For ScN (zinc blende), the share of Sc replaced by Ga is to be found at which the mean nearest-neighbour distance equals 1.9810 Å within 0.0030 Å. Runs are made with r2SCAN in VASP 6.6.1. The available settings are restricted to 0, 25, 62.5, 75 and 100 %.

At 0 %, a value of 2.1149 Å is obtained. The first run was made at an extreme of the available settings, and the value obtained was too high. Only the settings on one side therefore remain, and 62.5 % is taken next. It gives 1.9897 Å. The result moved toward the target without reaching it. Continuing to 100 % gives 1.9512 Å. A straight line through the last two runs reaches the target at about 71 %. The nearest available setting, 75 %, gives 1.9819 Å. Agreement with the target within the tolerance is reached, and the search is closed, four runs having been made.